This search looks among 10 crystals of space group R3m for one whose elastic constant C11 is 75.0 GPa within 6.0 GPa, calculating candidates one by one with MACE-MPA-0 in MACE 0.3.16.

The table below gives the mean nearest-neighbour distance of each candidate, taken from earlier calculations.

| candidate | mean nearest-neighbour distance (Å) |
|---|---|
| CdCu3SiSnO8 | 1.8861 |
| NbSi4Ge4C | 2.2583 |
| MgTiNi2Bi2 | 2.6105 |
| GaAsO3 | 1.8533 |
| GaAuSe2 | 2.4956 |
| LiFeO2 | 2.0902 |
| AlGaHgO4 | 1.9839 |
| MgCuO2 | 1.9675 |
| MgHgS2 | 2.5023 |
| ZrHf2NbO8 | 2.1828 |

Among crystals of space group R3m, a larger mean nearest-neighbour distance has mostly gone with a lower elastic constant C11 in earlier results, which helped direct the search.

The search starts with MgCuO2, for which the elastic constant C11 is 185.7 GPa. The result is above the target, so NbSi4Ge4C, with a larger mean nearest-neighbour distance of 2.2583 Å, is calculated next and gives 90.1 GPa. With the result too high, the search moves to GaAuSe2, whose mean nearest-neighbour distance of 2.4956 Å is larger, and obtains 74.6 GPa. This is the crystal that was sought, and the search ends here.